Our target is a volume per atom of 23.206 Å³ for Ga3As2P (Cm), within 0.020 Å³, and the setting to vary is the strain along [001] under uniaxial stress. Each run is a GFN1-xTB calculation in tblite 0.8.0. Any answer has to come from a short list, since runs are available at -2.4, -1.2, 0, +1.2 and +2.4 % and nowhere in between.

The first run, at 0 %, gives 23.443 Å³. Because stretching a crystal usually gives it more volume, a value that is too high points towards -1.2 %. Running that setting yields 23.329 Å³. A straight line through the last two runs reaches the target at about -2.5 %. The nearest available setting is -2.4 %, which gives 23.214 Å³. The result is within the tolerance, so the search finishes after three runs.